**Finding a target density among crystals that contain aluminium**

The task is to find, among 12 crystals that contain aluminium, one with a density of 4.03 g/cm³, within 0.06 g/cm³. Candidates are calculated one by one with GFN1-xTB in tblite. The table gives the mean atomic mass, known for all candidates.

```
candidate      structure  mean atomic mass (u)
Al3Ga3SbAs3P2         Cm                  58.2
Al5Ga3B2As10         R3m                  55.7
AlGa4SbAs4          Imm2                  72.7
Al4SbP3             Pmm2                  40.3
Al3Ga2As4P           R3m                  55.1
AlGa2In3P6          C222                  58.1
Al4SbP3               Cm                  40.3
Al6GaAs6N             Cm                  49.7
AlP            rock salt                  29.0
Al5GaAs2P4            Pm                  39.9
AlGaInP3              Cc                  50.7
Al2GaIn2P5           R3m                  50.8
```

Earlier results for crystals that contain aluminium show a trend. Those with a higher mean atomic mass mostly have a higher density. This guides the choice.

The first candidate is Al4SbP3 (Pmm2). Its density comes out at 3.03 g/cm³. The value falls short. The choice moves to a higher mean atomic mass: AlGa2In3P6, at 58.1 u. It gives 4.03 g/cm³. That is close enough to 4.03 g/cm³. This crystal is the answer.